We ask at which biaxial strain in the plane normal to [111] the shortest interatomic distance of LiF (rock salt) reaches 2.025 Å, within 0.002 Å, and answer this with PBEsol calculations in the unnamed code. Runs are available at -0.83, 0, +0.83, +1.25 and +2.08 % and at no other settings.

Beginning at 0 %, we find 2.004 Å. The value so far is too low. Since stretching a crystal usually moves its atoms apart, the next run moved to +1.25 %, which gave 2.017 Å. The linear estimate based on the last two runs is about +2.02 %. Running at +2.08 %, the nearest setting on offer, gives 2.026 Å. This is within the tolerance of the target value, so the search ends here after three runs.